Here is how I searched the 11 crystals that contain tantalum for one with a transverse speed of sound of 2.4 km/s, to within 0.1 km/s. Each transverse speed of sound was calculated separately with PBEsol in the unnamed code.

The table below lists the mean atomic mass of each candidate, which was already known.

| candidate | structure | mean atomic mass (u) |
|---|---|---|
| Ta3Mo3CN5 | P2 | 76.1 |
| TaRuWC | P-6m2 | 119.5 |
| TiTa2NbC4 | I-4m2 | 68.8 |
| TaNb | P4/mmm | 136.9 |
| TaNb3P4 | R-3m | 72.9 |
| Ta2PtW | P4/mmm | 185.2 |
| Sc2TaNbRu4 | P4/mmm | 96.0 |
| TaV3C4 | Pm-3m | 47.7 |
| TaPdSi | P-62m | 105.2 |
| TiTaNbN3 | I4mm | 60.6 |
| ZrTaAl2 | P4/mmm | 81.5 |

Among crystals that contain tantalum, a higher mean atomic mass has mostly gone with a lower transverse speed of sound in earlier results, which helped decide which candidate to try. To begin with I took TiTaNbN3, which gave 4.2 km/s. To bring the value down, the next candidate needed a higher mean atomic mass, so I took TaNb (136.9 u), which gave 1.9 km/s. A straight line through the last two results puts the target at a mean atomic mass of about 120.3 u. Of the crystals left, TaRuWC comes nearest, at 119.5 u, and it gave 3.0 km/s. We have now finished three runs without finding a suitable crystal. Taken together, the search rule and the results suggest a mean atomic mass somewhere between 119.5 u and 136.9 u, with 2.4 km/s as the value we were after, but there is no candidate left to try in that range. For reference, the closest value came from TaNb, which gave 1.9 km/s.